This search covers 9 crystals that contain magnesium. The target is a formation energy of -1.59 eV/atom, within 0.10 eV/atom. PBE calculations in VASP are run for one candidate at a time.

Earlier calculations give the mean nearest-neighbour distance for every candidate. The following table lists them.

| candidate | mean nearest-neighbour distance (Å) |
|---|---|
| Mg2ZnCdO4 (P3m1) | 2.01 |
| Mg8Te3Se4S (P3m1) | 2.62 |
| MgPbF4 (Pmn2_1) | 2.12 |
| LiMgBi (half-Heusler) | 2.84 |
| MgAlAg2 (Heusler) | 2.82 |
| MgHfZn4 (Pmma) | 2.71 |
| SrLi2MgP2O8 (P-3) | 1.74 |
| MgFeF4 (Cmmm) | 2.02 |
| Mg4CdS5 (R3m) | 2.47 |

Within crystals that contain magnesium, the mean nearest-neighbour distances and formation energies from earlier results mostly rise together. A larger mean nearest-neighbour distance thus points to a higher formation energy. This guides which candidate is tried next.

We start with MgAlAg2. The calculation gives -0.19 eV/atom. The target is lower than this result. A candidate with a smaller mean nearest-neighbour distance is therefore chosen. MgPbF4, at 2.12 Å, gives -2.81 eV/atom. A straight line through the last two results puts the target at a mean nearest-neighbour distance of about 2.45 Å. Of the crystals left, Mg4CdS5 comes nearest with 2.47 Å, and it gives -1.26 eV/atom. The search ends here without a match. The results so far and the search rule place the wanted crystal at a mean nearest-neighbour distance between 2.12 Å and 2.47 Å. None of the untried candidates has a mean nearest-neighbour distance in that range. The closest result was that of Mg4CdS5, at -1.26 eV/atom.